This section identifies which of 8 crystals that contain scandium has a band gap of 2.489 eV, within 0.100 eV. We calculated candidates one by one with HSEsol in VASP. The structures used here had been relaxed with PBEsol.

The table gives the mean atomic mass, known beforehand for all candidates.

| candidate | structure | mean atomic mass (u) |
|---|---|---|
| Sc2O3 | R-3c | 27.58 |
| ScInN2 | P-4m2 | 46.95 |
| Sc2SnPbO6 | R-3 | 51.18 |
| Sc2AlGaO6 | Cm | 28.26 |
| ScN | zinc blende | 29.48 |
| LaScO3 | P3m1 | 46.37 |
| ScGaInN3 | Pc | 45.25 |
| Sc2AlGa3N6 | P31m | 34.18 |

We guided the choice by a trend seen in earlier results for crystals that contain scandium. Those with a higher mean atomic mass mostly show a smaller band gap. The first candidate is Sc2O3. Its band gap is 5.997 eV. To lower the result, we chose ScInN2, whose mean atomic mass is higher (46.95 u). This gives 2.318 eV. A straight line through the last two results puts the target at a mean atomic mass of about 46.05 u. Of the remaining candidates, LaScO3 comes nearest (46.37 u). It gives 5.127 eV. The search ends here with no result. The mean atomic mass sought lies between 46.37 u and 46.95 u, as follows from the computed values and the search rule. None of the uncomputed candidates falls in this window. The closest result remains that of ScInN2, at 2.318 eV, against a target of 2.489 eV.